Goal: a mean nearest-neighbour distance of 2.71 Å, within 0.04 Å, among 12 crystals of space group P4/mmm. The mean nearest-neighbour distance comes from r2SCAN calculations in VASP 6.6.1, one candidate at a time. The following table gives the known mean atomic mass for every candidate.

\begin{tabular}{lr}
\hline
candidate & mean atomic mass (u) \\
\hline
TiTaSn2O6 & 56 \\
NiIrSi4 & 61 \\
Al4CoNi & 38 \\
ScInN2 & 47 \\
PdPtW6 & 176 \\
InPbTe2 & 144 \\
Ba2NbBiO6 & 67 \\
Y2PN & 56 \\
Cd7Pb & 124 \\
Al5Cu & 33 \\
Ba2SrZr3O9 & 52 \\
TiNb4Ru5 & 92 \\
\hline
\end{tabular}

For crystals of space group P4/mmm, earlier results suggest that a higher mean atomic mass mostly goes with a larger mean nearest-neighbour distance, and the choice of candidates follows this. NiIrSi4 is calculated first and gives 2.37 Å. The result is below the target. I turn to a crystal with a higher mean atomic mass, TiNb4Ru5 (92 u), which gives 2.71 Å. So this is the crystal that fits the target of 2.71 Å. The search ends after two runs.